**Screening crystals of space group I-4 that contain selenium for a specified mean nearest-neighbour distance**

This section searches 11 crystals of space group I-4 that contain selenium for a mean nearest-neighbour distance of 2.4445 Å, with a tolerance of 0.0100 Å. We compute the mean nearest-neighbour distance of one candidate after another with PET-MAD-S 1.6 in UPET 0.3.1. Each candidate comes with a known mean atomic mass, listed here.

```
candidate   mean atomic mass (u)
K2ZnSiSe4                   60.9
SrLa4HgSe8                 105.4
CdAg2SiSe4                  84.0
ZnCu2GeSe4                  72.6
Ga2CdSe4                    81.1
La4ZnHgSe8                 103.8
In2CdSe4                    94.0
Al2CdSe4                    68.9
AlGaHgSe4                   87.6
Cu2HgSiSe4                  84.0
Cu2HgSnSe4                  95.3
```

Among crystals of space group I-4 that contain selenium, a higher mean atomic mass mostly goes with a larger mean nearest-neighbour distance, as earlier results show. The search uses this relation to choose its candidates. We begin with Cu2HgSnSe4, which gives 2.4674 Å. Too high a value calls for a lower mean atomic mass. With 94.0 u, In2CdSe4 fits, and its calculation yields 2.6140 Å. Contrary to the rule of thumb, In2CdSe4 takes us further from the target. The mean atomic mass alone does not decide the outcome, and the search goes on. We are above the target and move to CdAg2SiSe4, whose mean atomic mass of 84.0 u is lower. This gives 2.4306 Å. This result is too low, so we turn to a crystal with a higher mean atomic mass: AlGaHgSe4, whose mean atomic mass is 87.6 u. It gives 2.4475 Å. Here the result agrees with the target of 2.4445 Å, which identifies this crystal as the one sought.